### Share of S replaced by Se as a means of fixing the transverse speed of sound of CaS (rock salt)

The question is at which share of S replaced by Se the transverse speed of sound of CaS (rock salt) comes to 3.07 km/s to within 0.05 km/s. It is answered by calculations with PET-MAD-S 1.6+D3(BJ) in UPET. The available settings are limited to 0, 25, 50, 75 and 100 %, and each run uses one of these.

The first run is made at 75 % and gives 3.21 km/s. This is too high. As the direction is not yet known, a second run is made at 25 %, giving 3.68 km/s. A straight line through the last two runs reaches the target at about 90 %. The nearest available setting is 100 %, which gives 3.05 km/s. This is within the tolerance, and the search ends.

The following table lists the runs in full, in the order in which they were done.

```json
[
  {"share replaced (%)": 75, "transverse speed of sound (km/s)": 3.21},
  {"share replaced (%)": 25, "transverse speed of sound (km/s)": 3.68},
  {"share replaced (%)": 100, "transverse speed of sound (km/s)": 3.05}
]
```